The aim is to find the pressure that brings the lattice parameter a of AlFeO3 (R32) to 4.8583 Å, within 0.0020 Å. Each run is a PBEsol calculation in VASP. For reference, the available settings are 0, 2, 4 and 6 GPa, and no others.

The search starts at 0 GPa, with a result of 4.8859 Å. It is known that pressure usually shortens the lattice parameters. With the current value too high, the next setting to try is 2 GPa, which yields 4.8719 Å. From the last two runs, a linear estimate gives roughly 3.9 GPa. The next run is at 4 GPa, the nearest available setting, with a result of 4.8581 Å. With 4.8581 Å at 4 GPa, the target is met.